The task was to find the biaxial strain in the (001) plane at which the density of NbSi2 (Cmcm) reached 5.50 g/cm³, within 0.01 g/cm³. This was determined with PBEsol calculations in the unnamed plane-wave code. The available runs covered -1.2, 0, +1.2 and +2.4 %, and nothing in between or beyond.

Run one was done at +2.4 % and gave 5.42 g/cm³. It was known that stretching a crystal usually lowers its density. As the current value was too low, the search moved to +1.2 %, which gave 5.50 g/cm³. This was within the tolerance, and the search ended after two runs.